The task: find the biaxial strain in the (0001) plane at which In6WO12 (R-3) has a band gap of 1.889 eV, to within 0.010 eV. Each run is a PBEsol calculation in VASP. Only the settings -1.5, -0.75, 0, +0.75 and +1.5 % are available for runs.

A first run at 0 % gives 2.006 eV. The result lies above the target. A second run at +1.5 % shows which way to go: it gives 1.892 eV. That meets the target: +1.5 % gives 1.892 eV, after two runs.